# Finding the biaxial strain in the (10-10) plane that gives Si3N4 (P31c) a chosen band gap

The question is at which biaxial strain in the (10-10) plane the band gap of Si3N4 (P31c) reaches 4.38 eV. A tolerance of 0.01 eV is allowed. Calculations with PBEsol in the unnamed plane-wave code answer it. The available settings are -1.5, -1, -0.5 and 0 %. No others can be used.

We start at 0 %. The result is 4.55 eV.
An extreme setting was tried first. The value there is too high. Only one direction is left open. Setting -1 % is run next. It yields 4.44 eV.
Draw a straight line through the last two points. It meets the target near -1.55 %. At -1.5 %, the closest setting, we get 4.38 eV.
The result is close enough to 4.38 eV. No further run is needed.

Below is the complete list of runs, in the order in which they were done.

| strain (%) | band gap (eV) |
|---|---|
| 0 | 4.55 |
| -1 | 4.44 |
| -1.5 | 4.38 |